### Selecting from crystals that contain aluminium by minimum optical phonon frequency

The task is to find which of 13 crystals that contain aluminium has a minimum optical phonon frequency of 114.38 cm⁻¹, within 5.00 cm⁻¹. The minimum optical phonon frequency is calculated for one candidate at a time with PBEsol in VASP 6.6.1. The following table gives the bulk modulus for each candidate, as obtained in earlier calculations.

```
candidate        structure  bulk modulus (GPa)
AlGaIn2O6              R-3               158.3
ScAlO3                P3m1                97.2
Al2InN3             I4/mmm               221.7
NbAlIr2             P4/mmm               269.0
Al2InAs2P               Cm                70.8
AlGa2InBi2As2           Pm                50.4
AlGa2P2N              Imm2               107.4
ScAl2In3N6            C2/m               208.7
LuAl2          cubic Laves                88.6
AlCd2AgS4            I-42m                67.1
Al2GaInSe6              R3                74.2
Al2PN                 R-3m               150.4
Nb4AlSiN2            P-6m2               214.6
```

Earlier results for crystals that contain aluminium show that those with a higher bulk modulus mostly have a higher minimum optical phonon frequency. This guides which candidate to try next. First up is ScAlO3, with a result of 131.80 cm⁻¹. The target lies below this result, so the search continues with Al2GaInSe6, which has a lower bulk modulus of 74.2 GPa. It yields 70.63 cm⁻¹. From a straight line through the last two points, the target should lie near a bulk modulus of 90.7 GPa. Among the remaining candidates, LuAl2 (88.6 GPa) is closest, and it yields 111.41 cm⁻¹. Since this matches 114.38 cm⁻¹ within the tolerance, the search ends with this crystal.